The aim is to find which of 14 crystals of space group Pm-3m that contain chlorine has a shear modulus of 16.3 GPa, within 0.9 GPa. The shear modulus is calculated for one candidate at a time with PBEsol in VASP 6.6.1.

The mean nearest-neighbour distance of each candidate is known from earlier calculations and is listed below.

| candidate | mean nearest-neighbour distance (Å) |
|---|---|
| Rb3AgCl4 | 3.14 |
| Ag4Br3Cl | 2.81 |
| K4HCl3 | 3.08 |
| BaSr3Cl8 | 3.02 |
| Na4HCl3 | 2.75 |
| Rb4ICl3 | 3.40 |
| Cs3NaCl4 | 3.36 |
| Li4I3Cl | 2.87 |
| Mg3PCl3 | 2.59 |
| Li4H3Cl | 2.24 |
| K4H3Cl | 2.95 |
| Ba3SrCl8 | 3.05 |
| CsRb3Cl4 | 3.33 |
| Sr3PCl3 | 2.98 |

The candidates are crystals of space group Pm-3m that contain chlorine. For such crystals of space group Pm-3m that contain chlorine, earlier results link a larger mean nearest-neighbour distance with a lower shear modulus in most cases. The choice relies on this link. Starting with Cs3NaCl4, the result is 7.2 GPa. Since the value is below the target, a crystal with a smaller mean nearest-neighbour distance is chosen next. This is Ba3SrCl8 (3.05 Å), which gives 13.4 GPa. On a linear estimate, the target corresponds to a mean nearest-neighbour distance of about 2.90 Å. Among the candidates not yet tried, Li4I3Cl is closest with 2.87 Å. Its result is 15.8 GPa. With this result the target of 16.3 GPa is met, and the search stops after three runs.